The aim was a minimum direct gap of 2.630 eV for MgGeO3 (C2/c), to within 0.007 eV, by adjusting the pressure. The calculations used TPSS in VASP 6.6.1. These values refer to structures relaxed beforehand with PBE. No settings other than 0, 1.5, 3, 4.5 and 6 GPa can be used for the runs.

At 0 GPa, the calculation gives 2.601 eV. An extreme setting was used first, and the value it produced is too low. The remaining options are all on one side, so the next run is at 1.5 GPa, with the result 2.633 eV. This agrees with 2.630 eV within the tolerance, so no further runs are needed.